This entry tracks the search for the biaxial strain in the (111) plane that brings the density of C (diamond) to 3.47 g/cm³, within 0.01 g/cm³, using PBE+D4 calculations in CP2K. Runs exist for -1.5, -0.75, 0, +0.75 and +1.5 % and for no other settings.

The first run, at -0.75 %, gives 3.58 g/cm³. The value so far is too high. Since stretching a crystal usually lowers its density, the next setting to try is +0.75 %, which gives 3.48 g/cm³. It is within the tolerance, so the search is done after two runs.